Finding a crystal with a given minimum direct gap among crystals that contain sulfur

The question was which of 13 crystals that contain sulfur had a minimum direct gap of 2.500 eV, within 0.100 eV. We calculated the minimum direct gap one candidate at a time, with PBEsol in VASP. This was the mean atomic mass we already knew for each candidate:

```
candidate,structure,mean atomic mass (u)
CaZn2SeS2,Imm2,52.3
MgPbSeS,P-6m2,85.6
Al2S3,R-3c,30.0
Mg7Se6S,Imm2,48.3
Sr2Sb2S3O2,C2/m,60.8
HgSO4,Pmn2_1,49.4
CaSO4,I4_1/a,22.7
Li2S,Pnma,15.3
Ga2CuPS2,I-4m2,49.7
TiSeS,I2_12_12_1,53.0
CsS3Br,R3m,61.8
BaSnC2S2N2Cl2,Pm,44.3
ZnPbS2,P3m1,84.2
```

Earlier results for crystals that contain sulfur showed that those with a higher mean atomic mass mostly had a smaller minimum direct gap. We used that to guide the choice. We picked MgPbSeS to start with, and it came out at 0.882 eV. With the result below the target, we chose CsS3Br, which had a lower mean atomic mass at 61.8 u, and got 1.450 eV. Going by a straight line through the two latest results, we wanted a mean atomic mass near 17.8 u. That pointed to Li2S, with 15.3 u, which gave 3.956 eV. The linear estimate from the last two results gave a mean atomic mass of about 42.3 u for the target. Nearest among the rest was BaSnC2S2N2Cl2, at 44.3 u, with a result of 2.733 eV. From the last two results, a straight line gave about 49.8 u as the mean atomic mass to aim for. Among the remaining crystals Ga2CuPS2 was closest, at 49.7 u, and it gave 0.437 eV. Joining the last two results with a straight line, we put the target at a mean atomic mass of roughly 44.8 u. We took Mg7Se6S, the closest one left at 48.3 u, and got 2.530 eV. So this was the crystal we had been looking for.